The aim was to find, among 16 crystals that contain iodine, a crystal whose elastic constant C11 equals 15 GPa to within 2 GPa. Each candidate was calculated in turn using PET-MAD-S 1.6 in UPET.

For reference, the previously calculated volume per atom of each candidate is given in the table.

| candidate | structure | volume per atom (Å³) |
|---|---|---|
| Cs2NaI3 | P-3m1 | 48.3 |
| NaInICl | P4/mmm | 34.4 |
| RbI3 | I4/mmm | 43.3 |
| CsGeI2F | P4/mmm | 33.2 |
| NaCaLaI6 | P312 | 42.1 |
| Zr2Ge2PI | P4mm | 21.6 |
| RbSr2AsI2 | P-6m2 | 39.4 |
| K2AgWI6 | Fm-3m | 37.9 |
| ScAs2S4I | P4/mmm | 27.5 |
| CsSr2AsI2 | P-6m2 | 40.8 |
| Li3SI | R3 | 21.2 |
| La2I3Br3 | P-6 | 35.3 |
| KAgI2 | P-3m1 | 35.2 |
| K5ICl4 | P4/mmm | 33.4 |
| Li4IN | R-3m | 15.6 |
| Cd2PI | P3m1 | 31.9 |

Among crystals that contain iodine, earlier results show that a larger volume per atom generally goes with a lower elastic constant C11. This trend guided the choice of candidates.

K2AgWI6 was calculated first, with an elastic constant C11 of 40 GPa. The result lies above the target. The next candidate, RbI3, has a larger volume per atom (43.3 Å³) and gave 37 GPa. With the result above the target, the search moved to Cs2NaI3, whose volume per atom is larger at 48.3 Å³, and obtained 14 GPa. This crystal thus satisfies the target of 15 GPa and concludes the search.